We want the strain along [0001] under uniaxial stress at which the uniaxial stress of HfB2 (P6/mmm) comes to 12.37 GPa, give or take 1.00 GPa, and we are finding it with PBE in CP2K 2026.2. Runs are only possible at -3, -1.5, +1.5 and +3 %.

We started at +1.5 % and got 6.09 GPa. Our current value is too low, and more stretching needs more tensile stress. That tells us which side to search, so the next setting was +3 %, giving 11.83 GPa. That is within the tolerance, so the search ends here after two runs.